Finding the share of P replaced by N at which GaP (zinc blende) has the required volume per atom

At which share of P replaced by N does the volume per atom of GaP (zinc blende) reach 18.5 Å³, within 0.5 Å³? This is answered with PBE calculations in VASP. Calculations can be carried out only at the following settings: 0, 25, 50, 75 and 100 %.

The first run, at 75 %, gives 13.8 Å³. A second run at 25 % is needed, as the value is too low and one point does not show the direction. It gives 18.3 Å³. This meets the target of 18.5 Å³ within the tolerance, and no further runs are needed after two runs.